At which biaxial strain in the (001) plane does the in-plane stress of Ta3Al3N8 (Pm) reach -1.5 GPa, within 0.3 GPa? We answer this with PBEsol calculations in VASP. Only the settings -1.5, -0.75, +0.75 and +1.5 % are available for runs.

The search begins at +0.75 %, with a result of 1.6 GPa. The current result is too high, and more stretching needs more tensile stress. The next run therefore uses -0.75 % and yields -1.7 GPa. That is within the tolerance, which ends the search after two runs.